**Screening crystals that contain cadmium for a target formation energy**

The aim is to find which of 11 crystals that contain cadmium has a formation energy of -0.34 eV/atom, within 0.06 eV/atom. The formation energy is calculated for one candidate at a time with LDA in Quantum ESPRESSO. Each candidate's mean atomic mass is known beforehand and is given in the table below.

| candidate | structure | mean atomic mass (u) |
|---|---|---|
| Cd2HgH6 | Immm | 47.9 |
| Sc2CdS4 | Ama2 | 47.2 |
| Cd4SnTe2S3 | I4mm | 92.0 |
| CdCuO2 | P3m1 | 52.0 |
| CdAs2O6 | P-31m | 39.8 |
| ZnCdHgSe3 | P3m1 | 102.5 |
| LiCdAuSn | F-43m | 108.8 |
| Hf2Cd | I4/mmm | 156.5 |
| ZnCd4Te2S3 | I4mm | 86.6 |
| LiCdAu2Pt4 | Pmmm | 161.7 |
| In2Cd3SnO8 | Cm | 58.1 |

For crystals that contain cadmium, earlier results link a higher mean atomic mass with a higher formation energy in most cases. Candidates are picked on that basis. Starting with LiCdAu2Pt4, the result is -0.16 eV/atom. The result is too high, so the next candidate has a lower mean atomic mass: Hf2Cd, at 156.5 u. It gives -0.13 eV/atom. For Hf2Cd, the result departs from the rule of thumb and moves away from the target. Factors besides mean atomic mass play a role here. The search proceeds. To bring the value down, LiCdAuSn is calculated next, with a lower mean atomic mass of 108.8 u. It yields -0.31 eV/atom. The value falls inside the tolerance. This is the crystal the search was for.